**Which of the crystals of space group P4/mmm that contain palladium has the Fermi velocity we want**

Out of 12 crystals of space group P4/mmm that contain palladium, which one has a Fermi velocity of 6.334 ×10⁵ m/s, within 0.200 ×10⁵ m/s? We calculate Fermi velocity one candidate at a time with PBEsol in VASP.

What we do know up front is the mean atomic mass of every candidate:

```
candidate  mean atomic mass (u)
Ga2PdPt                   110.2
AuPd2Sn                   132.1
Ni3Pd                      70.6
SrPdO2                     56.5
TiCu2Pd                    70.3
ScCu2Pd                    69.6
TiZnPd2                    81.5
CuPd2Sn                    98.8
InAuPd2                   131.2
AgPd2Sn                   109.9
TiCdPd2                    93.3
BaPdO2                     68.9
```

Looking at earlier results for crystals of space group P4/mmm that contain palladium, we see that a higher mean atomic mass usually comes with a higher Fermi velocity. That tells us where to look. Starting with AgPd2Sn, the result is 5.134 ×10⁵ m/s. Since the result is below the target, we pick InAuPd2 with its higher mean atomic mass of 131.2 u. That gives 6.356 ×10⁵ m/s. This one meets the target of 6.334 ×10⁵ m/s within the tolerance, which makes it the crystal we were after.